Goal: among 14 crystals of three elements, one with a density of 6.707 g/cm³, within 0.200 g/cm³. Candidates run one by one with LDA in SIESTA 5.4.2. Mean atomic mass, already known, for each candidate:

| candidate | mean atomic mass (u) |
|---|---|
| SrCaF4 (R-3m) | 33.95 |
| HfTiC2 (P4/mmm) | 62.59 |
| CoSnH3 (Cmcm) | 36.13 |
| InTlP2 (P4/mmm) | 95.29 |
| InAgSe2 (I-42d) | 95.16 |
| NbAlC2 (P4/mmm) | 35.98 |
| AlB5P6 (P-62m) | 22.24 |
| MgPbS2 (R3m) | 73.91 |
| Mg3ZnO4 (P4/mmm) | 25.29 |
| ZrSn2S6 (C2/m) | 57.89 |
| Cd3SeS2 (P-3m1) | 80.05 |
| Hg3SeS2 (P3m1) | 124.14 |
| NiAsO3 (R3m) | 36.32 |
| GaCuS2 (I-42d) | 49.35 |

Earlier results for crystals of three elements show that those with a higher mean atomic mass mostly have a higher density. This guides the choice.

Start with MgPbS2. Its density is 4.456 g/cm³.

The value lies below the target, and a candidate with a higher mean atomic mass is taken: Hg3SeS2 (124.14 u), which gives 7.942 g/cm³.

Linear estimate from the last two results: mean atomic mass about 106.34 u. Closest remaining is InTlP2, at 95.29 u, giving 7.112 g/cm³.

By a straight line through the last two points, the target lies near 81.21 u in mean atomic mass. Cd3SeS2 (80.05 u) is nearest and gives 6.650 g/cm³.

That meets the target. The search ends with this crystal after four runs.